This section determines the biaxial strain in the (001) plane at which the strain normal to the plane of Li2CN2 (I4/mmm) reaches 0.9 %, within 0.2 %, using r2SCAN calculations in VASP. Runs can be carried out at -3, -1.5, +1.5 and +3 %, and at no other setting.

The first run, at +1.5 %, gives -0.9 %.

Physical reasoning fixes the next step. The present value is too low, and a crystal that is stretched in a plane usually gets thinner across it, so the search continues with -1.5 %, giving 0.8 %.

This value lies within the tolerance of the target, so the search stops here.